I am looking for a crystal among 15 films that contain aluminium whose electron affinity is 3.01 eV, give or take 0.03 eV. Each candidate is calculated separately with PBE in GPAW. Before these calculations, all structures had been relaxed with PBEsol.

Earlier calculations give the band gap for each candidate, as follows.

```
candidate           crystal structure                     film  band gap (eV)
AlCuSe2(110)                    I-42d                    3.9 Å          2.554
Al4GaAs5(100)                     I-4                   18.0 Å          0.656
Al2Ga4Sb3As3(010)                  Cm                   18.8 Å          0.325
InAlN2(010)                         –  12 Å, In at the surface          1.018
Al2O3(11-20)                     R-3c                    7.2 Å          3.189
AlIn5As6(010)                      Cm                   19.2 Å          0.627
Al5InSeC3S2(10-10)                  –  10 Å, In at the surface          0.905
ScAlTeC(11-20)                    R3m                   15.2 Å          0.503
Al3Sb2As(11-20)                  P3m1                    8.5 Å          0.812
Al2GaInP4(11-20)                 P3m1                    5.9 Å          1.184
GaAlAs2(010)                       Cm                   10.1 Å          0.781
AlGaSbP(11-20)                    R3m                    8.2 Å          0.888
AlGa2P3(100)                    I-4m2                    5.8 Å          0.432
Al6Sb3AsP2(010)                    Cm                   12.4 Å          0.625
Al2AsP(010)                    Pmc2_1                   13.6 Å          1.345
```

Earlier results for films that contain aluminium show that those with a larger band gap mostly have a smaller electron affinity. This relation guides the choice among the candidates.

I began with Al2Ga4Sb3As3(010). Its electron affinity comes out as 4.17 eV. Above the target, so next comes AlCuSe2(110), whose band gap is larger at 2.554 eV. It gives 2.99 eV. This is the crystal I was looking for, so the search ends here.